**Shear strain between [001] and [100] required for a given mean nearest-neighbour distance in HfO2 (P4_2/nmc)**

The shear strain between [001] and [100] giving a mean nearest-neighbour distance of 2.054 Å ± 0.001 Å for HfO2 (P4_2/nmc) is sought. Runs are made with PET-OMat-S in UPET. Calculations can be carried out at 0, +1.5, +3 and +4.5 % and at no other settings.

A first run at 0 % gives 2.060 Å. With the first value too high and the first setting already at the edge of the range, all remaining candidates lie on one side. The run at +1.5 % followed, giving 2.057 Å. By a straight line through the two latest results, the target lies at about +3.0 %. The run at +3 %, nearest to it, gives 2.054 Å. This falls within the tolerance, so no further settings were tried.

All runs described above are listed below in the order in which they were carried out.

```
strain (%)  mean nearest-neighbour distance (Å)
0                                         2.060
1.5                                       2.057
3                                         2.054
```